Searching crystals of space group P-3m1 for a chosen longitudinal speed of sound

Which of 9 crystals of space group P-3m1 gives a longitudinal speed of sound of 3.5 km/s? We accept results within 0.2 km/s. Calculations use RPBE in SIESTA 5.4.2, one candidate at a time.

We list the mean atomic mass of each candidate, which is already known.

| candidate | mean atomic mass (u) |
|---|---|
| ScGaCu2O4 | 38.2 |
| CdPb2Se3 | 127.3 |
| TiMoN2 | 43.0 |
| Ba2AgAuBi2 | 166.2 |
| CdPb2S3 | 103.8 |
| CdPb2Te3 | 151.6 |
| HfMoN2 | 75.6 |
| Lu2Mg9Sc | 51.1 |
| GaInCu2O4 | 47.0 |

In earlier results for crystals of space group P-3m1, candidates whose mean atomic mass is higher mostly have a longitudinal speed of sound that is lower. We rely on this when choosing.

The first candidate is CdPb2Se3. Its longitudinal speed of sound comes out as 3.1 km/s. The value falls short. CdPb2S3 has a lower mean atomic mass, namely 103.8 u. We calculate it and get 3.6 km/s. This crystal matches the target within the tolerance. The search is done.